To find out which biaxial strain in the (100) plane gives Ba2HfTiO6 (Amm2) an in-plane stress of 2.7 GPa, within 0.7 GPa, we carry out a series of PBEsol calculations in VASP. Calculations are available only at the following settings: -2.4, -1.2, +1.2 and +2.4 %.

The first run, at −1.2 %, gives −3.6 GPa. With the result too low, we can rely on a simple physical fact: more stretching needs more tensile stress. The setting that this suggests next is +2.4 %, and it gives 5.4 GPa.

The last two runs, joined by a straight line, suggest about +1.3 %. We therefore try +1.2 %, the nearest available setting, which gives 3.0 GPa. Since this agrees with 2.7 GPa within the tolerance, the search is complete after three runs.